The question addressed here is what strain along [010] under uniaxial stress gives TaNb2WO8 (P-1) a density of 8.301 g/cm³, allowing a deviation of 0.006 g/cm³. It is answered by calculations with PBEsol in the unnamed plane-wave code. Runs can be carried out at -3, -2, -1 and 0 % and at no other settings.

The value obtained at 0 %, the starting point, is 8.181 g/cm³. The result up to this point is too low. Given that stretching a crystal usually lowers its density, the setting −1 % is taken next, and it gives 8.218 g/cm³. From a linear estimate based on the last two runs, about −3.2 % is expected to give the target. The calculation is therefore run at −3 % and returns 8.299 g/cm³. The tolerance is satisfied with this run, which concludes the search after three runs.